Finding a crystal with a specified transverse speed of sound among crystals that contain titanium

Which of 12 crystals that contain titanium reaches a transverse speed of sound of 3.00 km/s, within 0.07 km/s? We answer by computing candidates in turn with PET-OMat-S in UPET 0.3.1. The following table lists the volume per atom of every candidate from earlier calculations.

| candidate | volume per atom (Å³) |
|---|---|
| HfTiMoN3 (P3m1) | 10.53 |
| TiAlGa2P4 (Pm) | 21.38 |
| TiIr2WO8 (Cmm2) | 11.26 |
| TiWC (Pna2_1) | 12.64 |
| Zr2TiMoN4 (P3m1) | 11.21 |
| Ti4CrWN6 (C2/m) | 9.56 |
| Ti2CoSi (F-43m) | 13.62 |
| TiCo3Ni3W (Pmm2) | 11.66 |
| SrTiNi2Sb2 (R3m) | 21.59 |
| TiNbRu2 (P4/mmm) | 15.32 |
| HfTiCuAs3 (Pmm2) | 17.32 |
| Ti2HgSn (Pmmm) | 19.05 |

The choice of candidates follows a trend in earlier results for crystals that contain titanium. There, a larger volume per atom mostly comes with a lower transverse speed of sound.

Ti4CrWN6 is calculated first. The result is 3.94 km/s.

This exceeds the target. The next candidate has a larger volume per atom. We choose TiNbRu2, with 15.32 Å³, which yields 2.95 km/s.

This lies within the tolerance, so this crystal is the one looked for.